To find the strain along [110] under uniaxial stress at which the uniaxial stress of SrTiO3 (cubic perovskite) is 5.644 GPa, within 0.600 GPa, I ran a series of calculations with r2SCAN+rVV10 in the unnamed plane-wave code. Bear in mind that the calculations can be set up at -2, -1, +1 and +2 % and at no other settings.

At −1 %, the first calculation came out at −3.134 GPa. Since the value was too low and more stretching needs more tensile stress, the sensible next step was +1 %. It gave 3.020 GPa.

The last two runs, joined by a straight line, point to about +1.9 %. I ran the nearest setting available, +2 %, which came out at 5.929 GPa. Since this lies within the tolerance, the search was complete after three runs.